This search looks for the pressure at which the volume per atom of HgCdSe2 (P3m1) hits 30.34 Å³ to within 0.10 Å³, using PBE as implemented in VASP. Calculations can be done at 0, 1, 2, 3 and 4 GPa, and at no other setting.

At 4 GPa the result is 28.13 Å³. The value so far is too low. Since pressure lowers the volume per atom, the next setting to try is 3 GPa, which gives 28.61 Å³. Drawing a straight line through the last two points puts the target near -0.6 GPa. So we go to 0 GPa, which gives 30.37 Å³. This is close enough to the target of 30.34 Å³, and the search stops after three runs.